# A search through crystals that contain aluminium for a specific volume per atom

Out of 15 crystals that contain aluminium, the goal is one with a volume per atom of 8.992 Å³, within 0.700 Å³. Candidates are calculated one after another with WC in SIESTA 5.4.2. The mean atomic mass is already known for every candidate, as listed below.

\begin{tabular}{lrr}
\hline
candidate & structure & mean atomic mass (u) \\
\hline
Al3GaFeNi3 & P4mm & 48 \\
Al2Ga3InAs5P & Cm & 65 \\
Li3AlGa2S5O & Cm & 30 \\
Al3SbAsP & Imm2 & 51 \\
Zn2Al3 & P-3m1 & 42 \\
Al2O3 & R-3c & 20 \\
Ti4AlN3 & P6\_3/mmc & 33 \\
Al4CuW & I4/mmm & 59 \\
SrAl4 & I4/mmm & 39 \\
Al2NiRu & Heusler & 53 \\
AlAgS2 & R-3m & 50 \\
ScAlO3 & R-3c & 24 \\
AlSb2P3 & P-6m2 & 61 \\
Al5Sb3AsP & Cm & 61 \\
AlGaIn6Sb6P2 & Imm2 & 99 \\
\hline
\end{tabular}

For crystals that contain aluminium, previous results suggest that the mean atomic mass and the volume per atom tend to rise together. So a candidate with a higher mean atomic mass is likely to have a larger volume per atom as well.

1. First up is Zn2Al3, with a volume per atom of 17.172 Å³.
2. The result is above the target, so I moved to a crystal with a lower mean atomic mass, namely Al2O3 (20 u). That gives 8.628 Å³.

So this crystal is the one, found after two runs.